This section determines the strain along [0001] under uniaxial stress for which the mean nearest-neighbour distance of InBP2 (P3m1) is 2.1758 Å within 0.0008 Å. All runs use revPBE in SIESTA. Runs are available at 0, +1, +2 and +3 % and at no intermediate or further settings.

Starting at 0 %, the calculated value is 2.1603 Å.

It is known that stretching a crystal usually moves its atoms apart. With the current value too low, this points to +1 % as the next setting. The run gave 2.1656 Å.

A linear estimate based on the last two runs gives +2.9 %. This is rounded to the nearest available setting, +3 %, which gives 2.1756 Å.

This meets the target within the tolerance. The search stops here, with three runs made in total.